We want to find the strain along [001] under uniaxial stress at which C (diamond) has a mean nearest-neighbour distance of 1.5469 Å, give or take 0.0010 Å. To get there we run PET-MAD-S 1.6 calculations in UPET. Keep in mind that runs are possible only at 0, +1.5, +3 and +4.5 %, and at no other setting.

First we try +3 %. The result is 1.5529 Å. The value so far is too high. We know that stretching a crystal usually moves its atoms apart, so the next setting should be on the side this points to. That is +1.5 %, and it gives 1.5462 Å. That falls within the tolerance, so we are done.